Screening crystals that contain oxygen for a target effective electron mass

Among 11 crystals that contain oxygen, one with an effective electron mass of 1.007 mₑ to within 0.020 mₑ is sought. Candidates are calculated one after another, using r2SCAN in the unnamed code.

Earlier calculations give the following values of minimum direct gap for the candidates.

| candidate | structure | minimum direct gap (eV) |
|---|---|---|
| TaAgO3 | cubic perovskite | 2.67 |
| La2ScGaO6 | C2/m | 4.74 |
| CaZnC2O6 | R-3 | 5.71 |
| BaTi2PbO6 | Pmm2 | 2.42 |
| La2ScInO6 | C2/m | 4.88 |
| BaCaTi2O6 | Pmm2 | 2.78 |
| BaTiAl2O6 | R32 | 1.97 |
| Ca2Zr2S3O3 | Fmm2 | 1.78 |
| Ag2BiSbO4 | C2 | 1.35 |
| La2ScAlO6 | C2/m | 4.56 |
| TaNbAg2O6 | R3 | 2.39 |

For crystals that contain oxygen, earlier results indicate that the effective electron mass is mostly larger where the minimum direct gap is larger. This trend is used to select the next candidate. The first candidate is La2ScAlO6, with a calculated effective electron mass of 0.917 mₑ. Since the value falls short of the target, the search moves to a larger minimum direct gap and takes La2ScInO6 (4.88 eV). Its result is 1.359 mₑ. A linear estimate from the last two results puts the target near a minimum direct gap of 4.63 eV. The nearest remaining candidate is La2ScGaO6 (4.74 eV), which yields 1.018 mₑ. The value is within the tolerance of the target, so this is the crystal that was looked for, and three runs were needed.